## Finding a chosen transverse speed of sound among crystals of three elements

Target: a transverse speed of sound of 1.502 km/s, within 0.080 km/s, for one of 10 crystals of three elements. Calculations are done one at a time with PBEsol in GPAW.

Listed here: volume per atom for every candidate, taken from earlier calculations.

```
candidate         structure  volume per atom (Å³)
Ga5CuS8               P-42m                20.392
TiRu2Mo              P4/mmm                14.253
LuBO3                  R-3c                11.216
KTaO3      cubic perovskite                12.713
Cu2CN2               I4/mmm                11.959
Ge4Se3S              P4/mmm                20.847
Li6SeS2              I4/mmm                16.174
Hf2TiC3               P-3m1                11.541
TiAg4S4               I-42m                20.975
GaCuS2               P4/mmm                15.419
```

For crystals of three elements, earlier results link a larger volume per atom with a lower transverse speed of sound in most cases. Candidates are picked with this in mind.

For GaCuS2, taken first, the transverse speed of sound is 3.083 km/s.

To bring the value down, TiAg4S4 is chosen (volume per atom 20.975 Å³, larger). Result: 1.485 km/s.

This crystal fits the target, and the search ends after two runs.